Calculations with PBE in CP2K are used to identify the biaxial strain in the (001) plane that brings the band gap of Bi3SbPClO4 (Cm) to 1.025 eV, within 0.008 eV. For this purpose, computations are limited to the values -1.2, 0, +1.2 and +2.4 %.

An initial calculation at 0 % yields 0.974 eV. This value is too low, and a single run does not indicate in which direction to proceed. A second run is therefore made at +2.4 %, giving 1.089 eV. A straight line fitted to the last two values meets the target at approximately +1.1 %. The run at +1.2 %, the setting closest to this estimate, returns 1.031 eV. The value falls within the accepted tolerance, which brings the search to an end after three runs.

The runs described above are listed in the following table in the order in which they were carried out.

```
strain (%)  band gap (eV)
0                   0.974
2.4                 1.089
1.2                 1.031
```